Finding the share of Co replaced by Pt that gives Co (fcc) the wanted net spin moment per atom

To find the share of Co replaced by Pt for which the net spin moment per atom of Co (fcc) equals 1.212 μB within 0.060 μB, we run a series of SCAN calculations in VASP. The geometries were taken from an earlier relaxation carried out with r2SCAN. Runs can be carried out at 0, 12.5, 50 and 87.5 % but not in between or beyond these settings.

The search begins at 87.5 %, with a result of 0.535 μB. Next came 12.5 %, which gave 1.690 μB. It was chosen because the first run, made at the outermost setting, had produced a value that was too low, leaving only the settings on one side. A straight line through the last two runs reaches the target at about 44 %. The nearest available setting is 50 %, which gives 1.206 μB. With the result inside the tolerance around the target of 1.212 μB, the search is complete.